## Screening films that contain tellurium for a given electron affinity

Using VASP with HSEsol, we calculate the electron affinity of 15 films that contain tellurium one at a time, until one reaches 3.77 eV within 0.05 eV. We take the crystal structures as relaxed earlier with PBEsol.

For reference, we list the band gap of each candidate. These values come from earlier calculations.

| candidate | crystal structure | film | band gap (eV) |
|---|---|---|---|
| CdHg2Te3(11-20) | P3m1 | 9.2 Å | 1.455 |
| TaAlTeO3(001) | – | 10 Å, Te at the surface | 0.576 |
| Hg5Te4Se(010) | Cm | 9.1 Å | 1.217 |
| MgHgTeSe(11-20) | P3m1 | 8.9 Å | 2.028 |
| Bi4Te3(11-20) | R-3m | 8.9 Å | 0.305 |
| InTe(010) | C2/m | 4.5 Å | 1.255 |
| Ge3TeSeS(010) | Cm | 4.0 Å | 1.496 |
| Pb2TeS(11-20) | R-3m | 8.7 Å | 1.597 |
| Cs2RbIn3Te6(101) | – | 8 Å, Cs at the surface | 2.035 |
| RbIn3Au2Te6(101) | – | 8 Å, Au at the surface | 1.846 |
| Zn2Hg2TeS3(11-20) | – | 8 Å, Te at the surface | 2.313 |
| CdPbTeSe(11-20) | R3m | 8.5 Å | 1.457 |
| Ge5Te2Se2S(010) | Cm | 4.0 Å | 1.940 |
| RbInTe2(101) | – | 8 Å, Rb at the surface | 2.080 |
| Sn2TeSe(11-20) | R-3m | 8.7 Å | 0.900 |

For films that contain tellurium, earlier results suggest a simple trend: the band gap and the electron affinity tend to move in opposite directions, so a larger band gap mostly means a smaller electron affinity. We let this trend guide the search.

The first candidate is Zn2Hg2TeS3(11-20), and its electron affinity comes out as 3.70 eV. We are below the target, and a crystal with a smaller band gap comes next: RbInTe2(101), at 2.080 eV. Its result is 3.08 eV. This result for RbInTe2(101) lies further from the target, which the rule of thumb did not predict. So the band gap is only part of the picture, and we carry on. We are below the target, and a crystal with a smaller band gap comes next: Hg5Te4Se(010), at 1.217 eV. Its result is 4.27 eV. The last two results give a linear estimate. The target should lie at a band gap of about 1.580 eV. Among those left, Pb2TeS(11-20) is closest at 1.597 eV. It yields 3.53 eV. From a linear estimate based on the last two runs, the target should lie at a band gap near 1.474 eV. The closest candidate left is CdPbTeSe(11-20), with 1.457 eV. Its result is 3.77 eV. This crystal is the one we were looking for, so the search ends here.